Which pressure gives CaH2 (fluorite) a volume per atom of 12.823 Å³, within 0.080 Å³? Calculations with AM05 in ABINIT settle this. The workflow accepts only 0, 1.5, 3 and 4.5 GPa as settings, so the answer has to come from this list.

Our first run uses 4.5 GPa and returns 11.979 Å³. With the value too low, we turn to 1.5 GPa, because pressure lowers the volume per atom. This run gives 12.660 Å³. We keep going the same way and try 0 GPa, which gives 13.075 Å³. We find no setting that hits 12.823 Å³. The results for 0 GPa and 1.5 GPa sit on either side of it, both outside the tolerance. Of the two, 1.5 GPa is closer, with 12.660 Å³. A straight line through both results crosses 12.823 Å³ near 0.9 GPa.